The aim was a band gap of 2.92 eV for CdSe (wurtzite), to within 0.01 eV, by adjusting the pressure. The calculations used r2SCAN0 in VASP 6.6.1. The crystal structures had been relaxed with LDA before these calculations. Runs are possible at 0, 2, 4 and 6 GPa and at no other settings.

At 0 GPa, the calculation gives 2.70 eV. Since the starting point was an extreme setting and the result was too low, the search can only move in one direction. The next candidate is 2 GPa, and it yields 2.78 eV. Linearly, the target would be reached at about 5.5 GPa. The nearest setting available is 6 GPa, and it yields 2.92 eV. That is close enough to the target of 2.92 eV, and the search concludes after three runs.